### Candidate search for a given density among crystals that contain nitrogen

Target: a density of 3.700 g/cm³, within 0.100 g/cm³, among 8 crystals that contain nitrogen. Candidates are calculated one at a time with r2SCAN in the unnamed code. The table lists the mean atomic mass of each candidate, known beforehand.

| candidate | structure | mean atomic mass (u) |
|---|---|---|
| Li5NCl2 | R-3m | 14.95 |
| Sc3Al3GaB5N12 | P31m | 21.15 |
| Nb3VN4 | P-6m2 | 48.21 |
| Y2Sc3In3N8 | Pmm2 | 48.07 |
| In5As3N2 | R3m | 82.69 |
| AlIn3AsN3 | P3m1 | 61.05 |
| Y2CN2O2 | P-3m1 | 35.69 |
| AlBN2 | P3m1 | 16.45 |

Among crystals that contain nitrogen, a higher mean atomic mass mostly goes with a higher density, according to earlier results. The search uses this.

The search begins with AlIn3AsN3, which gives 5.936 g/cm³. Above target. Sc3Al3GaB5N12, whose mean atomic mass is lower at 21.15 u, gives 3.716 g/cm³. Sc3Al3GaB5N12 meets the target of 3.700 g/cm³ with 3.716 g/cm³, after two runs.